At what biaxial strain in the (001) plane does the mean nearest-neighbour distance of TaMo5 (Cmmm) come to 2.726 Å, within 0.001 Å? This is settled by calculations with EAM in LAMMPS 22 Jul 2025. Runs could be performed at -1, 0, +1 and +2 % and at no other settings.

At 0 %, the first run yields 2.735 Å.

The value so far is too high. Since stretching a crystal usually moves its atoms apart, the next setting is −1 %, which gives 2.726 Å. This falls within the tolerance, which concludes the search.